# Biaxial strain in the (0001) plane as a control on the volume per atom of GaInO3 (R-3)

Goal: a volume per atom of 11.687 Å³ for GaInO3 (R-3), within 0.030 Å³, by choice of biaxial strain in the (0001) plane. The runs are done with PBE in VASP. The calculations can be set up for the following settings and no others: 0, +1.2, +2.4 and +3.6 %.

A first run at +2.4 % returns 11.962 Å³. It is known that stretching a crystal usually gives it more volume. The value so far is too high, so the next run uses +1.2 %, with a result of 11.793 Å³. The last two runs define a line that meets the target near +0.4 %. Running at 0 %, the nearest setting, gives 11.627 Å³. The search ends without a setting inside the tolerance. The results for 0 % and +1.2 %, which are neighbours, enclose the target of 11.687 Å³. Of these, 0 % comes closest with 11.627 Å³. Drawing a straight line between them gives about +0.4 % for the target.